### Screening crystals of space group C2/m that contain nitrogen for a target effective electron mass

The aim is to find which of 17 crystals of space group C2/m that contain nitrogen has an effective electron mass of 0.65 mₑ, within 0.03 mₑ. The effective electron mass is calculated with r2SCAN in VASP, one candidate at a time. The geometries of the crystals come from an earlier relaxation with PBEsol.

Previous calculations supply the band gap of all candidates, as shown in the table below.

```json
[
  {"candidate": "Mg2CdC3N6", "band gap (eV)": 3.406},
  {"candidate": "ScBiN2", "band gap (eV)": 0.530},
  {"candidate": "YSc6InN8", "band gap (eV)": 0.769},
  {"candidate": "Y2Al4GaInN8", "band gap (eV)": 1.342},
  {"candidate": "Y2ScGaN4", "band gap (eV)": 1.033},
  {"candidate": "YAlN2", "band gap (eV)": 1.338},
  {"candidate": "YGaInN3", "band gap (eV)": 1.071},
  {"candidate": "Ca2CdC3N6", "band gap (eV)": 3.433},
  {"candidate": "Sc3InN4", "band gap (eV)": 1.076},
  {"candidate": "Hf3SiGe2N8", "band gap (eV)": 1.649},
  {"candidate": "YSc2Al3N6", "band gap (eV)": 1.392},
  {"candidate": "Sc3AlN4", "band gap (eV)": 0.633},
  {"candidate": "ScAlN2", "band gap (eV)": 1.185},
  {"candidate": "CaCd2C3N6", "band gap (eV)": 3.092},
  {"candidate": "Y2ScInN4", "band gap (eV)": 1.331},
  {"candidate": "GaAlN2", "band gap (eV)": 2.546},
  {"candidate": "Sc6GaInN8", "band gap (eV)": 1.035}
]
```

In earlier results for crystals of space group C2/m that contain nitrogen, candidates with a larger band gap have mostly had a larger effective electron mass. This is used here to narrow the choice.

1. The first calculation, for Sc3AlN4, yields an effective electron mass of 0.29 mₑ.
2. Since the last result is too low, Hf3SiGe2N8 is chosen next for its larger band gap of 1.649 eV. The calculation gives 0.49 mₑ.
3. Joining the last two results with a straight line points to a band gap of about 2.462 eV. Among those still untried, GaAlN2 (2.546 eV) is nearest, and its result is 0.33 mₑ.
4. The result for GaAlN2 went in the opposite direction to what the rule of thumb suggests, so the band gap is not the whole story. We go on with the search. To raise the value toward the target, we move to a larger band gap with Ca2CdC3N6, whose band gap is 3.433 eV. Its result is 0.86 mₑ.
5. A straight line through the last two results puts the target at a band gap of about 3.082 eV. Of the candidates left, CaCd2C3N6 (3.092 eV) comes nearest, and it gave 0.67 mₑ.

This is the crystal the search was looking for, so no further candidates need to be checked.